# Finding the pressure at which Li2O (antifluorite) has the desired density

The aim is to find the pressure at which the density of Li2O (antifluorite) comes to 2.14 g/cm³, within 0.01 g/cm³. Calculations with rigid-ion Morse in LAMMPS are used for this. The runs are restricted to the settings 0, 3, 6 and 9 GPa. Intermediate values cannot be computed.

At 6 GPa, the first calculation yields 2.09 g/cm³.

It is known that pressure raises the density. With the current value too low, this points to 9 GPa as the next setting, which gives 2.13 g/cm³. This value meets the tolerance, and no further runs are needed.